Among 12 crystals of three elements, we look for a minimum direct gap of 3.0 eV, within 0.2 eV, by computing one candidate at a time with HSE06 in the unnamed code.

The table below gives the formation energy of every candidate from earlier calculations.

```
candidate,structure,formation energy (eV/atom)
AuSbTe,C2/c,-0.14
Ga3In2N5,R3m,-0.22
MgNb2O6,C2/m,-2.77
Zn4SeS3,Pmm2,-0.94
GaCuS2,R-3m,-0.52
LuTaO4,Cmc2_1,-3.27
SrCdO2,P4/mmm,-1.86
BiVO4,I4_1/amd,-1.98
AlAgO2,R-3m,-2.03
GaAgO2,R-3m,-1.28
Mg5Te4S,I-4m2,-1.12
Cd2SiO4,I4/mmm,-1.64
```

The choice of candidates follows a trend seen in earlier results for crystals of three elements. In these, a higher formation energy usually comes with a smaller minimum direct gap. The first candidate is GaCuS2, whose minimum direct gap comes out at 2.5 eV. The result lies below the target, which points to Mg5Te4S with its lower formation energy of -1.12 eV/atom. It yields 3.0 eV. With this result inside the tolerance, the search identifies this crystal and concludes after two runs.